Tuning the minimum direct gap of LaHO (Fddd) by varying the pressure

The task is to find the pressure at which LaHO (Fddd) has a minimum direct gap of 3.17 eV, within 0.01 eV. For this, calculations are made with HSE06 in the unnamed plane-wave code. The structures were not relaxed in these calculations. They had already been relaxed with PBE. For this question, the settings at which runs can be carried out are 0, 3, 6, 9 and 12 GPa, and no others.

A value of 3.37 eV is found in the first run, which is made at 0 GPa. The search was started at an extreme setting, and the result came out too high. Only one direction is left open. With 6 GPa, the next run yields 3.25 eV. The next setting is found with a straight line through the last two runs, which meets the target at about 10.0 GPa. At 9 GPa, the nearest setting available, a value of 3.17 eV is obtained. The difference from the target, 3.17 eV, is now within the tolerance, so the search can be ended.